Using VASP 6.6.1 with PBEsol, we search for the biaxial strain in the (110) plane at which the mean nearest-neighbour distance of Ga4SbAsP2 (I-4) equals 2.3939 Å within 0.0010 Å. The set of available settings is limited to -0.8, 0, +0.8 and +1.6 %.

We start at 0 %, which gives 2.4056 Å.

At this stage the value is too high. We know that stretching a crystal usually moves its atoms apart, so we move to -0.8 % and obtain 2.3941 Å. The target of 2.3939 Å is met within the tolerance, and the search ends here.